Screening crystals of space group P2_1/m for a specified density

With PBE in VASP 6.6.1, 10 crystals of space group P2_1/m are calculated one at a time until a density within 0.10 g/cm³ of 3.58 g/cm³ is found. Known mean atomic mass of the candidates:

```
candidate  mean atomic mass (u)
Si2Ge                      42.9
LiBe                        8.0
Ba                        137.3
InSb                      118.3
Ti                         47.9
Ga                         69.7
P                          31.0
ZrO3                       34.8
MgS                        28.2
Sc3W                       79.7
```

Earlier results for crystals of space group P2_1/m show that those with a higher mean atomic mass mostly have a higher density. This guides the choice of candidates.

Candidate 1: Ga. Result: 6.02 g/cm³. Since the value lies above the target, MgS is chosen for its lower mean atomic mass of 28.2 u. Its result is 2.62 g/cm³. On a linear estimate the target corresponds to a mean atomic mass of about 39.9 u. Among those left, Si2Ge lies closest with 42.9 u. Its result is 4.07 g/cm³. A straight line through the last two results puts the target at a mean atomic mass of about 37.9 u. Of the remaining candidates, ZrO3 (34.8 u) comes nearest, and it gives 4.54 g/cm³. Against the rule of thumb, ZrO3 lies further from the target than before. The mean atomic mass evidently does not decide the matter alone, and the search goes on. Since the value lies above the target, P is chosen for its lower mean atomic mass of 31.0 u. Its result is 3.51 g/cm³. The result matches the target of 3.58 g/cm³, so this crystal is the one looked for, found after five runs.